For 15 crystals that contain magnesium, a band gap of 3.451 eV is sought, within 0.100 eV. One candidate at a time is calculated, using PBEsol in the unnamed code.

The mean nearest-neighbour distance of each candidate is known from earlier calculations. The values are listed below.

```
candidate      structure  mean nearest-neighbour distance (Å)
MgTiO3               R3c                                 1.89
MgCd2Te3          Cmc2_1                                 2.79
Mg5CuO6               Cm                                 2.01
Mg2ZnSi2            P2/c                                 2.54
Mg5Cd2O7            C2/m                                 2.10
MgV2O4            spinel                                 1.96
Mg2Zn3SeS4           R3m                                 2.36
MgTiO3              C2/m                                 1.89
CaYMg4             F-43m                                 3.19
Mg2TiSiO6             R3                                 1.86
MgCd3Se4           P-43m                                 2.60
MgCuP           P6_3/mmc                                 2.45
LaMg2Ge2           P-3m1                                 2.80
MgCuBi      half-Heusler                                 2.74
SrMgC4              Cmmm                                 1.64
```

The choice is guided by earlier results for crystals that contain magnesium. In these, a larger mean nearest-neighbour distance mostly went with a smaller band gap.

The first choice is MgCd3Se4, with a result of 0.978 eV.

The value is too low. The next candidate, Mg2TiSiO6, has a smaller mean nearest-neighbour distance (1.86 Å). For it, 3.483 eV is obtained.

The target of 3.451 eV is met by this crystal. The search stops here.